Among 10 crystals of space group Pm-3m, we looked for a crystal whose density came to 6.28 g/cm³, to within 0.30 g/cm³, running SCAN in VASP for one candidate at a time. The mean atomic mass of every candidate was already known and was listed as follows.

```json
[
  {"candidate": "Ca3SnO", "mean atomic mass (u)": 51},
  {"candidate": "Sc3AlC", "mean atomic mass (u)": 35},
  {"candidate": "ScGa3C", "mean atomic mass (u)": 53},
  {"candidate": "Hf4CN3", "mean atomic mass (u)": 96},
  {"candidate": "ScZn3B", "mean atomic mass (u)": 50},
  {"candidate": "NiRu3Si8", "mean atomic mass (u)": 49},
  {"candidate": "ZnCd3N", "mean atomic mass (u)": 83},
  {"candidate": "ScHg3C", "mean atomic mass (u)": 132},
  {"candidate": "SrB6", "mean atomic mass (u)": 22},
  {"candidate": "Sc3GaC", "mean atomic mass (u)": 43}
]
```

The choice was guided by earlier results for crystals of space group Pm-3m, where those with a higher mean atomic mass mostly also had a higher density.

First up was Ca3SnO. Its density was 3.78 g/cm³. The value was too low. Next came ZnCd3N, a crystal with a higher mean atomic mass (83 u), and it gave 7.29 g/cm³. To bring the value down, the next pick had a lower mean atomic mass. It was ScGa3C, whose mean atomic mass was 53 u, and the result was 5.47 g/cm³. We stopped the search without a match. Going by the rule that guided it and what we had already computed, the mean atomic mass had to land between 53 u and 83 u to reach 6.28 g/cm³. No candidate we hadn't tried yet sat in that window. Of everything we ran, ScGa3C came closest, with 5.47 g/cm³.